Which strain along [11-20] under uniaxial stress gives BN (R3m) a maximum zone-centre phonon frequency without LO shift of 1399.0 cm⁻¹? The tolerance is 4.0 cm⁻¹. Runs with rev-vdW-DF2 in VASP settle this. The permitted settings are -2, -1, 0, +1 and +2 %. Runs at other settings are not possible.

The first run, at 0 %, gives 1341.5 cm⁻¹. This is too low. One run does not show which way to go. A second run at -2 % gives 1397.3 cm⁻¹. This lies within the tolerance, and the search ends.